## A crystal with a given minimum direct gap among crystals with the antifluorite structure

Goal: a minimum direct gap of 3.3 eV, within 0.1 eV, among 10 crystals with the antifluorite structure. Candidates are calculated singly with HSE06 in VASP. All calculations start from structures that had been relaxed with PBEsol. The mean atomic mass of each candidate is already known and is listed below.

| candidate | mean atomic mass (u) |
|---|---|
| Ba2Si | 100.9 |
| K2S | 36.8 |
| Na2O | 20.7 |
| Mg2Si | 25.6 |
| K2Se | 52.4 |
| Na2Se | 41.7 |
| Zn2C | 47.6 |
| Li2O | 10.0 |
| K2O | 31.4 |
| Mg2Ge | 40.4 |

For crystals with the antifluorite structure, earlier results link mean atomic mass and minimum direct gap: where the mean atomic mass is higher, the minimum direct gap is mostly smaller. This trend guides the choice.

Starting with Mg2Ge, the minimum direct gap comes out as 1.8 eV. This is too low, so the next candidate has a lower mean atomic mass: Na2O, at 20.7 u. It gives 3.4 eV. That meets the tolerance. The search ends here after two runs.